The task is to find, among 12 crystals of space group R3 that contain oxygen, a crystal whose minimum direct gap is 2.185 eV to within 0.100 eV. Candidates are computed one by one with LDA in CP2K 2026.2. Before these calculations, the structures were relaxed using PBEsol, which is not the method used for the values here. The mean atomic mass is already known for every candidate and is listed below.

```
candidate,mean atomic mass (u)
Ga3InO6,42.00
Cd2SiGeO6,42.15
MgHgGeSnO6,51.22
Mg2ZrTiO6,28.37
Y2AlGaO6,37.05
Mg2SiGeO6,24.53
MgZnGeSnO6,37.70
Ti2CdSnO6,42.28
MgCdGeSnO6,42.40
Sc3InO6,34.57
Al3GaO6,24.67
ScAlO3,23.99
```

In earlier results for crystals of space group R3 that contain oxygen, candidates with a higher mean atomic mass have mostly had a smaller minimum direct gap, which points the search in a useful direction. Our first choice is Mg2ZrTiO6. Its minimum direct gap is 3.197 eV. That is too high, so next we take a crystal with a higher mean atomic mass: Sc3InO6, whose mean atomic mass is 34.57 u. It gives 3.929 eV. Contrary to the rule of thumb, Sc3InO6 takes us further from the target. The mean atomic mass is clearly not the only factor, and the search goes on. To bring the value down, we pick Ti2CdSnO6, whose mean atomic mass of 42.28 u is higher. This yields 1.862 eV. A linear estimate based on the last two results suggests a mean atomic mass of about 41.08 u. We therefore calculate Ga3InO6, whose mean atomic mass of 42.00 u is the nearest remaining, and find 2.200 eV. The search is therefore over: this crystal meets the requirement.